# Effect of pressure on the minimum direct gap of BaS (rock salt), with a target value in view

At which pressure does the minimum direct gap of BaS (rock salt) reach 1.990 eV, within 0.020 eV? I answer this with PBEsol calculations in Quantum ESPRESSO. I can run calculations only at the following settings: 0, 2, 4 and 6 GPa.

The first run, at 0 GPa, gives 2.100 eV. My first run used the setting at one end of the range, and its result came out too high. That leaves only settings on one side, so I ran 4 GPa next, which gives 1.896 eV.

Drawing a straight line through the last two results puts the target near 2.2 GPa. At 2 GPa, the nearest setting, I obtain 1.996 eV. The value is close enough to 1.990 eV, so I end the search after three runs.